This part of the data set asks at which strain along [010] under uniaxial stress the band gap of Ta2O5 (Pmm2) reaches 2.04 eV, within 0.01 eV. The answer comes from calculations with optB88-vdW in CP2K 2026.2. The geometries were not relaxed with the method used for the values here, but with PBEsol. The settings covered by the runs are -1.5, 0, +1.5 and +3 %. No other settings can be checked with this data.

The first setting tried is 0 %, and the result is 2.02 eV.

This is too low. With one run it is not yet clear which way to go, so a second run is made at +3 %. It gives 1.92 eV.

Going in that direction made the result worse, so the run at -1.5 %, on the other side, comes next and gives 2.08 eV.

The search stops here without a setting that fits. The neighbouring settings -1.5 % and 0 % give results on both sides of 2.04 eV, but both are outside the tolerance. The closer of the two is 0 %, with 2.02 eV. A straight line between them suggests about -0.5 % as the point where the target would be met.

All runs from this section appear in the table that follows, listed in the order they were made.

| strain (%) | band gap (eV) |
|---|---|
| 0 | 2.02 |
| 3 | 1.92 |
| -1.5 | 2.08 |